Take Ba3ZrTi2O9 (P-3m1). Which share of Ba replaced by Sr gives it a band gap of 2.14 eV, to within 0.01 eV? We'll find out by running PBEsol in ABINIT. The choices are 0, 33.3, 66.7 and 100 %. Those are the only settings we can run.

Start with 33.3 %. It comes out at 2.16 eV. We're above the target. Which way to move? One run can't say. So we try 66.7 %, and get 2.19 eV.

The straight line through the last two results reaches the target near 11 %. So next is 0 %, the closest we have. That gives 2.14 eV. That is within the tolerance. We stop here.